At which share of Zn replaced by Ag does Zn (hcp) attain a lattice parameter c of 4.620 Å, within 0.010 Å? The question was addressed by a series of r2SCAN calculations in VASP 6.6.1. The runs are restricted to the settings 12.5, 62.5, 75 and 100 %.

Starting at 75 % gave 4.649 Å. A value above the target was obtained, and one run alone gives no direction, so 100 % was tried next, with the result 4.755 Å.

From a straight line through the last two points, the target is expected at approximately 68 %, so the nearest available setting, 62.5 %, was used next, giving 4.625 Å. The required value of 4.620 Å is reproduced within the tolerance. No further settings were tried.